Screening crystals that contain hydrogen for density

The search looks among 9 crystals that contain hydrogen for one with a density of 0.970 g/cm³, within 0.200 g/cm³. Candidates are calculated one by one with r2SCAN in GPAW 26.7.0. Below, each candidate is listed with its known mean atomic mass.

| candidate | structure | mean atomic mass (u) |
|---|---|---|
| NaAgPtH4 | I-4m2 | 47.1 |
| Cs2NaAlH6 | Fm-3m | 32.2 |
| CsCaH3 | cubic perovskite | 35.2 |
| Zn2PHO5 | P-1 | 27.0 |
| MgB2H8 | P4_2nm | 4.9 |
| CsRbH2 | P4/mmm | 55.1 |
| MgH2 | Pnma | 8.8 |
| ZnInH3 | cubic perovskite | 36.6 |
| ZrTeH2O6 | R-3 | 31.7 |

The choice among crystals that contain hydrogen is guided by earlier results. Within crystals that contain hydrogen, a higher mean atomic mass mostly comes with a higher density.

For MgH2, the first candidate, the density comes out as 1.790 g/cm³.

With the value too high, the next candidate is MgB2H8, with a lower mean atomic mass (4.9 u). It yields 0.963 g/cm³.

This crystal meets the target of 0.970 g/cm³, so the search stops here.